## Which of the crystals of space group P4/mmm reaches a given elastic constant C44

This section searches 10 crystals of space group P4/mmm for an elastic constant C44 of 42.9 GPa within 2.0 GPa. Each candidate is calculated in turn with EAM in LAMMPS 22 Jul 2025.

For each candidate, the volume per atom is already known from earlier calculations:

```
candidate,volume per atom (Å³)
TaAl5CuW,16.077
CoPt,12.881
NiCu6Pt,11.634
NiCu2Pt,11.692
FePd6Pt,14.312
ZrCu2Pd,14.912
Fe6NiCu,11.842
CuPt2W,14.727
Co3NiCu4,11.403
CuAg,14.632
```

The choice follows a trend from earlier results for crystals of space group P4/mmm: where the volume per atom is larger, the elastic constant C44 is mostly lower.

For the first candidate, CuPt2W, the calculation yields 72.0 GPa.

The value exceeds the target, so we move to TaAl5CuW, whose volume per atom of 16.077 Å³ is larger. It gives 44.2 GPa.

The result matches the target within the tolerance, which identifies this crystal as the one sought.